**Search over biaxial strain in the (0001) plane for a prescribed strain normal to the plane of AlN (wurtzite)**

To identify the biaxial strain in the (0001) plane giving a strain normal to the plane of 2.0 % (tolerance 0.2 %) for AlN (wurtzite), we performed MEAM calculations in LAMMPS 22 Jul 2025 at several settings. Runs are available at -2, -1, +1 and +2 % and at no other settings.

A calculation at -1 % gives a value of 1.0 %.

The current value is too low. As a crystal that is stretched in a plane usually gets thinner across it, the appropriate next setting is -2 %, and this yields 1.9 %.

As this falls within the tolerance, the search stops, having taken two runs in total.